The question considered here is which of 9 crystals that contain gallium has a band gap of 2.441 eV, within 0.100 eV. The band gap is calculated for one candidate at a time with LDA in VASP. Structural relaxation preceded these calculations and was carried out with r2SCAN.

As a guide, the table below gives the mean atomic mass, which is known for every candidate:

<table>
<tr><th>candidate</th><th>structure</th><th>mean atomic mass (u)</th></tr>
<tr><td>GaIn2As3</td><td>P3m1</td><td>87.4</td></tr>
<tr><td>GaIn2N3</td><td>P3m1</td><td>56.9</td></tr>
<tr><td>Ga8SbP7</td><td>F-43m</td><td>56.0</td></tr>
<tr><td>HfTi5Ga4</td><td>P4/m</td><td>69.7</td></tr>
<tr><td>GaInN2</td><td>Pmc2_1</td><td>53.1</td></tr>
<tr><td>GaAl3N4</td><td>R3m</td><td>25.8</td></tr>
<tr><td>LiGaSeS</td><td>I2_12_12_1</td><td>46.9</td></tr>
<tr><td>AlGa3InP5</td><td>R3m</td><td>50.6</td></tr>
<tr><td>AlGaIn8As10</td><td>Cm</td><td>88.2</td></tr>
</table>

Among crystals that contain gallium, a higher mean atomic mass has generally gone together with a smaller band gap in earlier results, and the search makes use of this.

Starting with GaIn2N3, one obtains a band gap of 0.000 eV. The value lies below the target. The search therefore turns to GaAl3N4, whose mean atomic mass of 25.8 u is lower, and obtains 2.925 eV. As the result exceeds the target, the next candidate should have a higher mean atomic mass. LiGaSeS, with 46.9 u, gives 2.422 eV. This crystal therefore meets the requirement, and the search ends.